**Volume per atom of Ge (diamond) and the share of Ge replaced by Si required for a given value**

The volume per atom of Ge (diamond) is to be brought to 20.927 Å³, within 0.100 Å³, by adjusting the share of Ge replaced by Si. Each run is an LDA calculation in GPAW. Runs can be performed only at 0, 25, 50, 75 and 100 %.

Starting at 75 %, one obtains 20.327 Å³.

The result lies below the target. To learn which way to go, a second calculation is made at 100 %, giving 19.753 Å³.

A linear estimate from the last two results places the target near 49 %. The closest setting that can be used is 50 %, which yields 20.944 Å³.

The result meets the target within the tolerance, and the search stops here, after three runs.